We seek, among 10 films with (100) faces, a crystal whose ionisation energy equals 4.19 eV to within 0.20 eV, calculating the ionisation energy of each candidate in turn with VASP 6.6.1 using r2SCAN.

For each of the candidates, the band gap has already been calculated in earlier work, and these values are collected in the table below.

```json
[
  {"candidate": "SiGeO4(100)", "crystal structure": "Cmmm", "film": "15.3 Å", "band gap (eV)": 3.56},
  {"candidate": "KHF2(100)", "crystal structure": "I4/mcm", "film": "5.6 Å", "band gap (eV)": 7.92},
  {"candidate": "Cd5Te4Se(100)", "crystal structure": "I-4m2", "film": "6.8 Å", "band gap (eV)": 1.68},
  {"candidate": "KMgBi(100)", "crystal structure": "P4/nmm", "film": "12.2 Å", "band gap (eV)": 0.81},
  {"candidate": "Zn5TeS4(100)", "crystal structure": "I-4m2", "film": "5.9 Å", "band gap (eV)": 1.79},
  {"candidate": "Ga2Te5(100)", "crystal structure": "I4/m", "film": "7.9 Å", "band gap (eV)": 1.51},
  {"candidate": "MgZn4S5(100)", "crystal structure": "Imm2", "film": "7.6 Å", "band gap (eV)": 3.21},
  {"candidate": "ZrHfTi2O8(100)", "crystal structure": "Imm2", "film": "10.1 Å", "band gap (eV)": 2.11},
  {"candidate": "Ga2InSb3(100)", "crystal structure": "I-4m2", "film": "4.4 Å", "band gap (eV)": 0.94},
  {"candidate": "Lu4S5O(100)", "crystal structure": "C2", "film": "9.8 Å", "band gap (eV)": 2.91}
]
```

Among films with (100) faces, earlier results indicate that a larger band gap mostly goes together with a higher ionisation energy, which served as a guide in selecting the next candidate.

The first calculation, for ZrHfTi2O8(100), returns 7.41 eV. The value lies above the target, which points to a candidate whose band gap is smaller. For KMgBi(100), with 0.81 eV, the result is 3.66 eV. The linear estimate points to a band gap of about 0.99 eV, and among the crystals still available Ga2InSb3(100), at 0.94 eV, lies closest. It gives 4.93 eV. In this case the search was unsuccessful. Its guiding rule and the data gathered indicate that the wanted crystal would have a band gap between 0.81 eV and 0.94 eV. Because no untested candidate lies within that interval, the search stopped at this point, with KMgBi(100)'s value of 3.66 eV as the nearest result.